Crystals that contain zinc screened by Fermi velocity

This search looked for a crystal among 13 crystals that contain zinc whose Fermi velocity came to 5.69 ×10⁵ m/s within 0.30 ×10⁵ m/s, calculating each candidate in turn with PBE in VASP 6.6.1. The geometries used here came from an earlier relaxation with PBEsol. The known values of mean atomic mass for the candidates were:

```
candidate           mean atomic mass (u)
Mn3Zn (I4/mmm)                        58
ZnCo2Sn (P4/mmm)                      75
ZnPt3 (Cu3Au type)                   163
Ti2ZnSn (Pmmm)                        70
Zn3Au (R-3m)                          98
MnZn (CsCl type)                      60
ZnFeTe2 (P-3m1)                       94
ZnCoTe2 (R3m)                         95
ZnSiP2 (P3m1)                         39
Mn2ZnAl (P4/mmm)                      51
ZnCdTe2 (R-3m)                       108
ZnFeCuMo (P4mm)                       70
ZnCu2Hg (Pmmm)                        98
```

For crystals that contain zinc, earlier results showed that the Fermi velocity was mostly higher where the mean atomic mass was higher. The search made use of this.

1. The first candidate, MnZn, gave a Fermi velocity of 3.12 ×10⁵ m/s.
2. Since the value was below the target, the search moved to a higher mean atomic mass with ZnFeTe2, at 94 u, which gave 4.54 ×10⁵ m/s.
3. From the last two results, a straight line gave a mean atomic mass of roughly 122 u for the target. ZnCdTe2, with 108 u, was nearest among those left and gave 5.78 ×10⁵ m/s.

This crystal met the tolerance, and the search stopped after three runs.